This search asks which of 10 crystals that contain nitrogen reaches a band gap of 3.75 eV, with a tolerance of 0.10 eV. The calculations use LDA in GPAW and treat the candidates one by one. It is important to know that the atomic positions and cell shapes came from an earlier relaxation with PBE. We already know the mean atomic mass for all candidates, and it is listed below.

```
candidate      structure  mean atomic mass (u)
Zn2SiGeN4             Pc                 35.94
YSc3Ga2N6           Pmm2                 37.27
Co4N               Pm-3m                 49.95
TaWCN               Pmm2                 97.70
ScAlGa6In4N12         Cm                 46.57
SrLiN           P4_2/mmc                 36.19
AlGaB2N4              Pm                 21.79
HfN            rock salt                 96.25
ZrHfTaN3          P2_1/m                 82.11
W5Mo3N8            P-3m1                 82.44
```

A helpful pattern comes from earlier results for crystals that contain nitrogen: when the mean atomic mass is higher, the band gap is mostly smaller. We use this to decide where to look. To get started, we calculate ZrHfTaN3 and obtain 0.00 eV. Since the result is too low, the next candidate should have a lower mean atomic mass. Zn2SiGeN4, at 35.94 u, gives 2.56 eV. That falls short of the target, so we move to a lower mean atomic mass and calculate AlGaB2N4 (21.79 u). The result is 3.82 eV. That is close enough to 3.75 eV, which makes this crystal the one we wanted. We needed three runs to find it.